Calculations with PBEsol in the unnamed code are carried out at several settings of biaxial strain in the (001) plane in order to determine where the mean nearest-neighbour distance of Ba3B2N4 (P2_12_12_1) reaches 1.8093 Å, within 0.0005 Å. The set of admissible settings is restricted to 0, +0.8, +1.6 and +2.4 %.

A first calculation is carried out at 0 %. It gives 1.8057 Å.

The present value is too low. As stretching a crystal usually moves its atoms apart, the appropriate next setting is +0.8 %. The calculation at this setting gives 1.8091 Å. The result matches the target within the tolerance, and the workflow stops after two runs.